### On the biaxial strain in the (0001) plane required for a given band gap of ScInN2 (R-3m)

The aim is to find the biaxial strain in the (0001) plane at which the band gap of ScInN2 (R-3m) equals 1.69 eV, within a tolerance of 0.02 eV. The calculations use LDA in Elk 10.4.9. Relaxation of the crystal structures was carried out in advance with PBEsol. The set of settings at which calculations were possible is limited to -3.6, -2.4, -1.2 and 0 %.

A first run is made at 0 %, giving 1.79 eV. A value that is too high at an extreme setting leaves only one direction open. Accordingly, -2.4 % was examined next, and it gave 1.55 eV.

On a linear estimate from the last two points, the target should be reached at roughly -1.0 %. At -1.2 %, the nearest setting available, the calculation gives 1.68 eV. The target is thus reached within the tolerance, and the search ends here.